Sought is a crystal among 13 crystals of space group P3m1 whose minimum direct gap is 4.3 eV (within 0.2 eV). Candidates are calculated one after the other with PW91, using GPAW 26.7.0.

The formation energy of each candidate, known from earlier calculations, is listed in the table below.

```
candidate  formation energy (eV/atom)
GaInN2                          −0.11
Zn4TeSeS2                       −0.67
GaBP2                           −0.13
HfSiC2                          −0.12
YAlO3                           −3.07
ScGaAsP                         −0.64
ScAlGaN3                        −1.02
ScGaN2                          −1.01
GaAlN2                          −0.92
Mg4TeSeS2                       −1.26
LuYO3                           −3.54
YScAlN3                         −1.50
LaLuO3                          −3.43
```

Previous calculations on crystals of space group P3m1 mostly show a smaller minimum direct gap for those with a higher formation energy. The search was guided accordingly. First, ScGaAsP is tried, giving 0.9 eV. Since the value is too low, a lower formation energy is looked for. LuYO3 (−3.54 eV/atom) is chosen and gives 4.1 eV. The target of 4.3 eV is met within the tolerance, so this crystal is the one that was looked for.